## Determination of the biaxial strain in the (001) plane that gives FeCo (CsCl type) a specified Fermi velocity

Calculations with r2SCAN in GPAW are used to find the biaxial strain in the (001) plane at which the Fermi velocity of FeCo (CsCl type) comes to 6.53 ×10⁵ m/s, to within 0.02 ×10⁵ m/s. Structural relaxation had been performed separately, with PBEsol, before the values reported here were computed. Calculations are available only at -3.6, -2.4, -1.2 and 0 %.

The first run, at −3.6 %, gives 6.13 ×10⁵ m/s. A value that is too low at the very edge of the range leaves only one direction open. Accordingly, −2.4 % is tried next, with a result of 6.30 ×10⁵ m/s.

A straight line through the last two runs reaches the target at about −0.8 %. The nearest available setting lies at −1.2 %, where the result is 6.48 ×10⁵ m/s. The direction of the last step was correct, but its size was not sufficient. A run further on, at 0 %, yields 6.53 ×10⁵ m/s. This satisfies the tolerance. The search therefore ends, having required four runs in total.